# Tuning the maximum atomic spin moment of HfNbCrN3 (P3m1) through the strain along [0001] under uniaxial stress

The aim of this part of the work was to locate the strain along [0001] under uniaxial stress for which the maximum atomic spin moment of HfNbCrN3 (P3m1) equals 1.853 μB within a tolerance of 0.006 μB. The calculations were carried out with PBEsol in Quantum ESPRESSO 7.5. Since runs are possible only at -1, 0, +1 and +2 %, the answer is restricted to these values.

At +1 %, the initial run gives 1.933 μB. The value is above the target, but a single point cannot reveal which way to move, so a further calculation at 0 % was performed. It gives 1.896 μB. The straight line defined by the last two results crosses the target at approximately -1.2 %, so the next run was made at -1 %, the nearest available setting. It yields 1.855 μB. This value lies within the tolerance, so the search was complete after three runs.